My aim in this section is to find the biaxial strain in the (0001) plane at which SrHfCO (R3m) attains a density of 8.367 g/cm³, to within 0.020 g/cm³. The calculations were done with PET-OMat-S, using UPET 0.3.1. The available data are limited to the settings -2.4, -1.6, -0.8 and 0 %.

A first calculation at 0 % yields 8.060 g/cm³. The value so far is too low. Since stretching a crystal usually lowers its density, I move to -0.8 %, which gives 8.162 g/cm³. The straight line through the previous two results meets the target near -2.41 %. I chose -2.4 % as the closest setting and obtained 8.376 g/cm³. With this result inside the tolerance, no further runs are needed. The search took three runs.